**Screening of crystals that contain sulfur by band gap**

From a set of 11 crystals that contain sulfur, a crystal with a band gap of 0.512 eV, allowing a deviation of 0.040 eV, is to be found. Each candidate is calculated individually in GPAW 26.7.0 at the PBEsol+D3 level. The crystal structures used here had been relaxed beforehand with PBE+D3(BJ).

The following table gives the known mean atomic mass of every candidate.

```
candidate	structure	mean atomic mass (u)
Al8Se5S3	P3m1	44
SnSeS	C2/m	77
Bi4Sb4TeSe6S5	Pm	104
SnSeS	P6_3mc	77
Sb2TeSeS	R3m	96
Sb8Te3Se2S7	Pm	87
GaS	P6_3mc	51
Sn2TeSeS2	P3m1	85
Sb8Se3S	P3m1	104
GaIn3S4	P3m1	68
Ga2SeS	P3m1	63
```

For crystals that contain sulfur, it is known from earlier results that a higher mean atomic mass is mostly accompanied by a smaller band gap. This trend is used to select the next candidate.

A first calculation is made for GaS, yielding 1.442 eV. This result is above the target, so a crystal with a higher mean atomic mass is taken next: Sb2TeSeS, whose mean atomic mass is 96 u. It gives 0.370 eV. From the last two results, a linear estimate points to a mean atomic mass of roughly 90 u. Among those left, Sb8Te3Se2S7 is closest with 87 u. It returns 0.486 eV. This is within the tolerance around the target of 0.512 eV, so this crystal is the one sought. The search is ended after three runs.